Finding a crystal with a given bulk modulus among crystals of space group R-3m that contain tellurium

We have 8 crystals of space group R-3m that contain tellurium. We want one with a bulk modulus of 30.0 GPa, give or take 1.0 GPa. Each candidate is calculated separately with r2SCAN in VASP 6.6.1. Here is a table of the mean nearest-neighbour distance for all candidates. The values come from earlier calculations.

```json
[
  {"candidate": "Cs4TeS", "mean nearest-neighbour distance (Å)": 3.605},
  {"candidate": "Rh3Pb2Te2", "mean nearest-neighbour distance (Å)": 2.698},
  {"candidate": "Sn2Te3Se", "mean nearest-neighbour distance (Å)": 2.874},
  {"candidate": "InBiTe2", "mean nearest-neighbour distance (Å)": 3.209},
  {"candidate": "InSbTe2", "mean nearest-neighbour distance (Å)": 3.152},
  {"candidate": "LaTlTe2", "mean nearest-neighbour distance (Å)": 3.312},
  {"candidate": "ScInTe2", "mean nearest-neighbour distance (Å)": 3.061},
  {"candidate": "AgInTe2", "mean nearest-neighbour distance (Å)": 3.000}
]
```

Earlier results for crystals of space group R-3m that contain tellurium show a trend. Those with a larger mean nearest-neighbour distance mostly have a lower bulk modulus. We use this to guide our choice.

We start with InBiTe2. The calculation gives 32.8 GPa.

This result is too high. So we pick a crystal with a larger mean nearest-neighbour distance. We choose LaTlTe2, whose mean nearest-neighbour distance is 3.312 Å. It gives 30.6 GPa.

Here we have found the crystal we were looking for. No more candidates need checking.